The search covers 9 crystals that contain tin and looks for an effective electron mass of 0.297 mₑ ± 0.020 mₑ. Each candidate gets its own LDA calculation in CP2K. All structures were relaxed with rVV10 before these calculations. Each candidate already has a calculated band gap. The values are these:

<table>
<tr><th>candidate</th><th>band gap (eV)</th></tr>
<tr><td>SnPb5O6 (Pm)</td><td>0.7</td></tr>
<tr><td>MgSn3O4 (P4mm)</td><td>1.3</td></tr>
<tr><td>GeSnBi4Te8 (P-1)</td><td>0.4</td></tr>
<tr><td>GeSn3O4 (P4mm)</td><td>0.7</td></tr>
<tr><td>Ge5Sn2PbTe2Se6 (Cm)</td><td>0.6</td></tr>
<tr><td>CdSn3O4 (P4mm)</td><td>0.6</td></tr>
<tr><td>GeSn2Pb5Te2Se6 (Cm)</td><td>0.6</td></tr>
<tr><td>ZnSn3O4 (P4mm)</td><td>1.3</td></tr>
<tr><td>Sn2SeS (Amm2)</td><td>0.3</td></tr>
</table>

Among crystals that contain tin, earlier results show that a larger band gap mostly goes with a larger effective electron mass. This guides the choice.

1. The first calculation treats ZnSn3O4 and yields 0.565 mₑ.
2. Since the value is too high, we choose SnPb5O6, whose band gap is smaller at 0.7 eV. Its result is 0.293 mₑ.

This crystal meets the target of 0.297 mₑ. The search ends after two runs.